At which biaxial strain in the (0001) plane does the strain normal to the plane of MnFe2Ni9 (P-3m1) reach -0.9 %, within 0.2 %? Calculations with SevenNet-l3i5 in SevenNet are used to find out. The available settings are limited to -3, -1.5, +1.5 and +3 %.

The search opens with a run at -1.5 %. The result is 1.0 %. +3 % comes next, because the value is too high and a crystal that is stretched in a plane usually gets thinner across it. This run gives -2.0 %. By a linear estimate from the last two points, the target sits at about +1.3 %. The run at +1.5 %, the closest available, gives -1.0 %. That is within tolerance of the target, so the search stops here after three runs.